# Selection by density within a set of crystals of four elements

Which of the 9 crystals of four elements has a density of 7.23 g/cm³, within 0.10 g/cm³? To answer this, candidates were calculated one after another with MACE-MPA-0 in MACE.

For each candidate the mean atomic mass is already available, and the values are listed below.

```
candidate   structure  mean atomic mass (u)
MgBeGe2P4         I-4                    38
LaLuMgO4         I4mm                    57
SnPb2Te2Se         Cm                   145
Ba2NbGaO6      P4/mmm                    53
LaZnPO         P4/nmm                    63
Ba3ZrRu2O9     P4/mmm                    57
Ga2BAsP2        I-4m2                    48
Mg4Te2SeS        P4mm                    58
BaSr2Zr3O9      P-3m1                    49
```

For crystals of four elements, previous calculations indicate that those with a higher mean atomic mass mostly also have a higher density, and the next candidate was chosen on this basis.

The search started with Ba3ZrRu2O9, yielding 6.65 g/cm³. To raise the value, a candidate with a higher mean atomic mass was selected. LaZnPO, with 63 u, gave 5.74 g/cm³. Contrary to the rule of thumb, the value for LaZnPO lies further from the target, so the mean atomic mass is not all that matters. The search was continued. With the result below the target, the search moved to SnPb2Te2Se, whose mean atomic mass is higher at 145 u, and obtained 7.30 g/cm³. This crystal thus satisfies the target of 7.23 g/cm³ and concludes the search.